# Search over share of Al replaced by In for a chosen band gap of Al3GaO6 (Pm)

This search determined the share of Al replaced by In at which the band gap of Al3GaO6 (Pm) equalled 1.4 eV within 0.1 eV, using PBE+D3(BJ) in GPAW. Structural relaxation had been carried out earlier with a different method, PBEsol. Calculations could be carried out only at 0, 33.3, 66.7 and 100 %.

The first run, at 100 %, gave 0.9 eV. The first run, at an extreme setting, had fallen short of the target. With only one direction open, 33.3 % came next. Its result was 2.6 eV. A linear estimate from the last two runs gave about 80 %, and the calculation was therefore made at 66.7 %, the nearest setting, yielding 1.4 eV. This met the tolerance, and the search stopped after three runs.